For MgO (rock salt), we searched for the shear strain between [001] and [110] yielding a band gap of 4.33 eV within 0.01 eV, with each run calculated at the PBE+D3(BJ) level in CP2K 2026.2. Runs can be carried out only at 0, +1.12, +2.25 and +3.38 %, with no intermediate settings.

A first calculation at 0 % gives a value of 4.42 eV.

With the first run placed at one end of the range of settings and its result too high, all remaining candidates lie on a single side. Among them, +1.12 % comes next, and it gives 4.38 eV.

A straight line through the last two runs reaches the target at about +2.5 %. The nearest available setting is +2.25 %, which gives 4.33 eV.

The result lies close enough to 4.33 eV to fall within the tolerance, and no further runs are needed.